# Solving for pressure at a prescribed lattice parameter c of TaNbSe5 (Amm2)

Question: at which pressure does the lattice parameter c of TaNbSe5 (Amm2) reach 15.50 Å, within 0.01 Å? Answered by calculations with PBE in SIESTA 5.4.2. Only the settings 0, 0.5, 1 and 1.5 GPa are available for calculation.

Run 1 (0 GPa): 15.63 Å. The value so far is too high. Since pressure usually shortens the lattice parameters, the next setting is 1 GPa, on the side this indicates. It gives 15.50 Å. The target is 15.50 Å, and this result is within the tolerance. Total: two runs.